## Searching crystals of space group Pmmm that contain silicon for a given maximum zone-centre phonon frequency without LO shift

The runs below search 12 crystals of space group Pmmm that contain silicon for one whose maximum zone-centre phonon frequency without LO shift is 347 cm⁻¹, allowing 2 cm⁻¹ either way. Each run covers one candidate and uses PET-MAD-S 1.6 in UPET 0.3.1.

Previous calculations provide the volume per atom of each candidate. They are summarised in the table below.

| candidate | volume per atom (Å³) |
|---|---|
| Zr2HfNbSi4 | 17.486 |
| TiMoSi2 | 14.188 |
| Ti3NbSi4 | 14.799 |
| ZrTaSi2 | 16.887 |
| TiVSi2 | 13.575 |
| HfTaV2Si4 | 14.702 |
| Hf2TiMoSi4 | 15.851 |
| TiTaSi2 | 15.032 |
| TiNbSi2 | 15.125 |
| Hf2TaNbSi4 | 16.590 |
| HfVSi2 | 15.137 |
| HfTi7Si8 | 14.863 |

Within crystals of space group Pmmm that contain silicon, previous results show an opposite trend between the two properties: as the volume per atom increases, the maximum zone-centre phonon frequency without LO shift mostly decreases. The next candidate is chosen with this in mind.

First, ZrTaSi2 is calculated. Its maximum zone-centre phonon frequency without LO shift is 400 cm⁻¹.

Too high, so the next choice is Zr2HfNbSi4, whose volume per atom is larger (17.486 Å³). The result is 346 cm⁻¹.

The search stops here, since this crystal is the one that was looked for.